This search targets a density of 11.34 g/cm³, within 0.01 g/cm³, for Ta2Nb2CN3 (Cm). The variable is the strain along [100] under uniaxial stress, and PET-MAD-S 1.6 calculations in UPET 0.3.1 supply each value. Only the settings -1.5, 0, +1.5 and +3 % enter the calculations, so the answer must come from among them.

A first run at 0 % returns 11.39 g/cm³. The value so far is too high. Since stretching a crystal usually lowers its density, the search moves to +3 %, which gives 11.29 g/cm³. From the last two runs, a linear estimate gives about +1.5 %. The nearest setting we can use is +1.5 %, which yields 11.34 g/cm³. This is within the tolerance of the target value, so the search ends.

For reference, the table below gives the full sequence of runs described so far.

```
strain (%)  density (g/cm³)
0                     11.39
3                     11.29
1.5                   11.34
```